Using PBE+D3(BJ) in VASP, we look for the strain along [11-20] under uniaxial stress that brings the density of WMoSe3S (P3m1) to 8.008 g/cm³, with a tolerance of 0.008 g/cm³. The available settings are limited to -1.6, -0.8, 0, +0.8 and +1.6 %.

The first calculation is done at 0 %. It comes out at 7.924 g/cm³. Our current value is too low, and stretching a crystal usually lowers its density. The search therefore moves to -0.8 %, which gives 7.966 g/cm³.

A linear estimate from the last two runs points to about -1.60 %. The nearest setting we can use is -1.6 %, and it gives 8.008 g/cm³. This is close enough to the target, and no further runs are needed.